Calculations with r2SCAN in GPAW 26.7.0 are used to find which of 15 crystals of space group C2/m has a formation energy of -2.300 eV/atom. Candidates are taken one by one, and a deviation of up to 0.090 eV/atom is accepted. The mean atomic mass of every candidate is known beforehand:

```
candidate  mean atomic mass (u)
TaNb3N4                      64
Zr2HfTiN4                    58
Nb3Mo4                       95
Hf2Ti5N7                     50
Ti2WMoC4                     53
ZrTi2SnS8                    47
Hf5InN6                      91
HfTi3S8                      48
ScTaO4                       48
ZrMo5N6                      55
TaW2Mo                      161
Hf6C5                       103
CaFeClO2                     33
NbW6                        171
WMo5                        111
```

Previous results for crystals of space group C2/m suggest a link: a higher mean atomic mass mostly comes with a higher formation energy. The choice of candidates follows this. For a start, NbW6 is taken. Its formation energy is -0.039 eV/atom. The value lies above the target, so the next candidate needs a lower mean atomic mass. TaNb3N4, with 64 u, gives -1.119 eV/atom. That is too high, so the next candidate has a lower mean atomic mass: CaFeClO2, with 33 u. It gives -2.294 eV/atom. This is the crystal the search was aiming for.